Which of the silver-doped crystals has the wanted substitution energy?

Among 13 silver-doped crystals, which one reaches a substitution energy of 4.78 eV within 0.20 eV? The substitution energy is calculated for a single candidate at a time, using PET-OMat-S in UPET 0.3.1. The table below gives the distance to the site's neighbours for each candidate, as obtained in earlier calculations.

| candidate | crystal structure | defect | mean distance to neighbours (Å) |
|---|---|---|---|
| CdSO4 | Pmn2_1 | Ag-doped, cell of 24 atoms | 2.40 |
| CdCu2SnTe4 | I-42m | Ag-doped, cell of 32 atoms | 2.77 |
| MgCu3Se2S2 | P3m1 | Ag-doped, cell of 32 atoms | 2.48 |
| HfPbO3 | R3c | Ag-doped, cell of 30 atoms | 2.69 |
| ZrN | rock salt | Ag-doped, cell of 54 atoms | 2.42 |
| Mg3CdO4 | Amm2 | Ag-doped, cell of 32 atoms | 2.24 |
| MgGeO3 | R-3 | Ag-doped, cell of 40 atoms | 2.29 |
| Mg2Ge | antifluorite | Ag-doped, cell of 48 atoms | 2.85 |
| InN | wurtzite | Ag-doped, cell of 36 atoms | 2.26 |
| TiVSiGe | Pmm2 | Ag-doped, cell of 32 atoms | 2.83 |
| Ni2Si | Pnma | Ag-doped, cell of 24 atoms | 2.64 |
| Fe6PdPt | P4/mmm | Ag-doped, cell of 32 atoms | 2.66 |
| BaCu2As2 | I4/mmm | Ag-doped, cell of 25 atoms | 2.65 |

To choose the next candidate, we rely on a trend seen in earlier results for silver-doped crystals: a larger distance to the site's neighbours mostly comes with a lower substitution energy.

1. Ag-doped Ni2Si goes first, with a substitution energy of 1.88 eV.
2. Since this falls short, the next candidate should have a smaller distance to the site's neighbours. We take Ag-doped MgGeO3, with 2.29 Å, and get 6.52 eV.
3. A linear estimate from the last two results places the target near a distance to the site's neighbours of 2.42 Å. The closest remaining candidate is Ag-doped ZrN, at 2.42 Å, which gives 4.81 eV.

The value agrees with the target within the tolerance, and the search is complete after three runs.